Finding a crystal with a given formation energy among crystals that contain lutetium

The aim was to find, among 13 crystals that contain lutetium, one whose formation energy is −2.564 eV/atom to within 0.100 eV/atom, calculating candidates one after another with PBEsol in SIESTA 5.4.2.

Below, each candidate is shown with its known mean atomic mass.

| candidate | mean atomic mass (u) |
|---|---|
| Lu2MgAl (Heusler) | 100.31 |
| Sr2LuVO6 (P4/mmm) | 49.71 |
| La2LuAlO6 (P4/mmm) | 57.58 |
| LuAlO3 (R3c) | 49.99 |
| LuYCu6 (R-3m) | 80.64 |
| LuInCuAu (F-43m) | 137.58 |
| La2LuYO6 (P3m1) | 63.77 |
| LuScNiO4 (I4mm) | 48.95 |
| LuY3Zr4Hf8 (P-6m2) | 139.66 |
| LuScAl2O6 (P-6m2) | 36.99 |
| BaLu2Hf (P-6m2) | 166.44 |
| Ba2LuCu3O7 (Pmmm) | 57.87 |
| LuPb2AsO6 (P4/mmm) | 76.03 |

The choice is guided by earlier results for crystals that contain lutetium, in which a higher mean atomic mass mostly came with a higher formation energy. A first calculation for LuY3Zr4Hf8 yields a formation energy of 0.071 eV/atom. This is too high, so we turned to a crystal with a lower mean atomic mass: Ba2LuCu3O7, whose mean atomic mass is 57.87 u, gives −1.977 eV/atom. Too high, so a lower mean atomic mass was needed next. LuScAl2O6, with a mean atomic mass of 36.99 u, yields −2.944 eV/atom. A linear estimate from the last two results points to a mean atomic mass of about 45.20 u. Among those left, LuScNiO4 (48.95 u) is closest, with a result of −2.543 eV/atom. With this the target of −2.564 eV/atom is met within the tolerance, and this crystal is the answer.